To find the pressure that brings the mean nearest-neighbour distance of ZrSi2O6 (C222) to 1.641 Å, within a tolerance of 0.001 Å, a sequence of PET-OMat-S calculations was run with UPET. Because runs can be performed only at 0, 2, 4 and 8 GPa, the discussion that follows is confined to these settings.

The first run, at 0 GPa, gives 1.666 Å.

The result so far was too high, and since pressure usually brings the atoms closer together, the next run used 2 GPa, which gave 1.659 Å.

On a linear estimate the target lies at about 7.1 GPa, and at 8 GPa, the nearest setting available, one obtains 1.640 Å.

As this result falls within the tolerance around the target of 1.641 Å, the search stopped at this point.